The task is to find, among 14 crystals of space group R3m, one whose density equals 8.5 g/cm³ within 0.2 g/cm³. Each candidate is calculated in turn with SIESTA at the LDA level. The following table gives the mean atomic mass, already known, for every candidate.

| candidate | mean atomic mass (u) |
|---|---|
| Y2Pt2SiTe | 120.6 |
| GaAuTeS | 106.6 |
| GeSn5C4 | 71.4 |
| BaHfN2 | 86.0 |
| Ga4TeSe2S | 74.6 |
| MgZn3Cd3Se7 | 79.3 |
| GaTlTeSe | 120.2 |
| Pb4Te2SeS | 149.4 |
| HfTeSe | 128.4 |
| Sc2HgTe2Se2 | 100.5 |
| MgRuAs2 | 68.8 |
| MgGeSb2 | 85.1 |
| Hf2Ti2TaN5 | 70.4 |
| AlCuO2 | 30.6 |

The choice is guided by earlier results for crystals of space group R3m, in which the density is mostly higher where the mean atomic mass is higher. The search is begun with GaAuTeS, for which 7.2 g/cm³ is obtained. The value falls short of the target. Next, HfTeSe is chosen for its higher mean atomic mass (128.4 u), and 8.2 g/cm³ is obtained. Since the result is too low, a higher mean atomic mass is required. The candidate Pb4Te2SeS (149.4 u) gives 8.4 g/cm³. This crystal is accordingly taken as the one that was looked for, and no further crystals are examined.